To locate the pressure that brings the mean nearest-neighbour distance of CsYO2 (P6_3/mmc) to 2.4650 Å (tolerance 0.0020 Å), we carried out a series of PBEsol calculations with GPAW. Calculations are available only at the following settings: 0, 1.5, 3, 4.5 and 6 GPa.

An initial calculation at 0 GPa yields 2.4891 Å.

Because pressure usually brings the atoms closer together, a value that is too high indicates on which side the target lies. The next run was therefore made at 3 GPa and yielded 2.4651 Å. This agrees with the target of 2.4650 Å within the tolerance, and the search ends after two runs.